**Selection of films that contain barium by ionisation energy**

Among 12 films that contain barium, a crystal with an ionisation energy of 4.35 eV within 0.07 eV is sought. The ionisation energy is obtained for one candidate after another from PBEsol calculations in the unnamed code. The following table summarises the mean nearest-neighbour distance of the candidates, taken from earlier calculations.

| candidate | crystal structure | film | mean nearest-neighbour distance (Å) |
|---|---|---|---|
| ThBaTe4(110) | C2/m | 11.4 Å | 3.06 |
| BaSrBiCl(110) | P4/mmm | 13.2 Å | 3.22 |
| Ba2MgAs2(100) | Cmc2_1 | 9.1 Å | 2.83 |
| Ba2YNbO6(110) | Fm-3m | 6.0 Å | 2.10 |
| Ba3Sc2O6(101) | I4/mmm | 4.0 Å | 2.15 |
| Ba3Lu2O6(101) | I4/mmm | 4.2 Å | 2.22 |
| Ba2FeBiO6(110) | Fm-3m | 8.7 Å | 2.09 |
| Ba2CuP2O8(001) | C2/m | 13.2 Å | 1.74 |
| Ba2Ag2BiP(11-20) | P-6m2 | 9.4 Å | 2.81 |
| BaRu2O6(11-20) | P-31m | 5.3 Å | 1.89 |
| BaTiS4(001) | C2/c | 13.9 Å | 2.31 |
| BaSrCa2Sb2O(100) | I4mm | 9.6 Å | 2.72 |

For films that contain barium, earlier results indicate that the ionisation energy is mostly lower where the mean nearest-neighbour distance is larger. This trend is used to select the next candidate. The first candidate is Ba3Lu2O6(101), whose ionisation energy comes out as 4.10 eV. With the result too low, a candidate with a smaller mean nearest-neighbour distance is selected, namely Ba2YNbO6(110) at 2.10 Å. It yields 5.03 eV. From a straight line through the previous two results, the target should lie at a mean nearest-neighbour distance of about 2.19 Å. The nearest remaining crystal, Ba3Sc2O6(101) at 2.15 Å, gives 4.22 eV. The search is closed without a match. Based on the results obtained and the rule used to guide the search, the desired crystal should have a mean nearest-neighbour distance between 2.10 Å and 2.15 Å, but none of the remaining candidates falls in that range. The closest result was that of Ba3Sc2O6(101), at 4.22 eV.